Calculations with PBEsol in Quantum ESPRESSO are used to find the biaxial strain in the (100) plane at which Ba2HfTiO6 (P4/mmm) attains a volume per atom of 13.0 Å³, to within 0.1 Å³. Runs can be carried out at -4.5, -3, -1.5 and 0 %, and at no other setting.

The search begins at 0 %, where the result is 13.5 Å³.
Physical reasoning fixes the next step. The present value is too high, and stretching a crystal usually gives it more volume, so the search continues with -3 %, giving 13.0 Å³.
This value lies within the tolerance of the target, so the search stops here.